The task: find the share of Co replaced by Ni at which Co3RhRu (Cm) has a mean nearest-neighbour distance of 2.521 Å, give or take 0.001 Å. Each trial is a PET-OMat-S calculation run in UPET. Keep in mind that results can be obtained for 0, 33.3, 66.7 and 100 % only, so those are the settings we can check.

Our first try is at 0 %, and it comes out at 2.505 Å. We began at one end of the range and got a value below the target. The search can only continue in one direction now. Trying 66.7 % gives 2.532 Å.

Drawing a straight line through the last two points, we expect the target near 40 %. We run the closest setting, 33.3 %, and get 2.521 Å. That is close enough to the target of 2.521 Å, and we can stop.

All of the runs so far are collected in the following table, listed in the order they were made.

| share replaced (%) | mean nearest-neighbour distance (Å) |
|---|---|
| 0 | 2.505 |
| 66.7 | 2.532 |
| 33.3 | 2.521 |